Which of 13 crystals that contain lead has a transverse speed of sound of 1.246 km/s, within 0.080 km/s? I worked through them one at a time with PBE calculations in GPAW 26.7.0. From earlier calculations I already had the mean nearest-neighbour distance of each candidate:

```
candidate         structure  mean nearest-neighbour distance (Å)
CdPb2Te3              P-3m1                                 3.17
CuPbPF               P4/mmm                                 2.31
Li2InPb             Heusler                                 3.02
Mg2PbO4              spinel                                 2.10
ScPb3Se4              Pm-3m                                 3.03
ZrHfPb2O6               R3m                                 2.12
Cs2GePbI6              P4/m                                 3.25
Li2TlPb             Heusler                                 3.05
PbSe              rock salt                                 3.11
Ba3PbTe4              Pm-3m                                 3.49
Co3PbC                Pm-3m                                 2.11
PbZrO3     cubic perovskite                                 2.26
SrTi2PbO6             Fm-3m                                 2.14
```

Among crystals that contain lead, a larger mean nearest-neighbour distance has mostly gone with a lower transverse speed of sound in earlier results. I relied on that when picking candidates.

1. For ZrHfPb2O6, my first candidate, the transverse speed of sound is 2.561 km/s.
2. With the value too high, the next candidate is Li2InPb, with a larger mean nearest-neighbour distance (3.02 Å). It yields 1.479 km/s.
3. This is too high, so a crystal with a larger mean nearest-neighbour distance is next: CdPb2Te3, with 3.17 Å. It gives 1.413 km/s.
4. Since the value is too high, the next choice is Cs2GePbI6, whose mean nearest-neighbour distance is larger at 3.25 Å. The result is 1.269 km/s.

So this is the crystal I was looking for.